Search among crystals that contain carbon for a crystal with a set shear modulus

The question addressed is which of 12 crystals that contain carbon has a shear modulus of 26 GPa, within 4 GPa. The shear modulus is calculated one candidate at a time with MACE-MPA-0 in MACE. Earlier calculations provide the formation energy of every candidate, as shown below.

```
candidate	formation energy (eV/atom)
Mn6ZnHgCN (P4mm)	-0.10
Si5Sn2C (Cm)	0.27
Ge7C (Amm2)	0.28
NiP4C3 (I-42m)	0.35
ZnSiCS (P3m1)	-0.11
Ti6AlSnC2 (Fm-3m)	-0.63
Hf3VCN3 (I4mm)	-1.45
V4ZnC3 (P6_3/mmc)	-0.47
Al5Ga3C2O8 (P1)	-2.04
MoSiC2 (P-4m2)	0.23
Ta2Al3C4 (P6_3/mmc)	-0.32
MgCO3 (R-3c)	-2.22
```

For crystals that contain carbon, it is known from earlier results that a higher formation energy mostly goes with a lower shear modulus. Candidates are chosen with this in mind.

A first calculation was made for V4ZnC3, giving 124 GPa.

That is too high, so the next candidate should have a higher formation energy: NiP4C3, with a formation energy of 0.35 eV/atom. It gives 28 GPa.

The result matches the target, 26 GPa, and this crystal is accepted. The search is completed after two runs.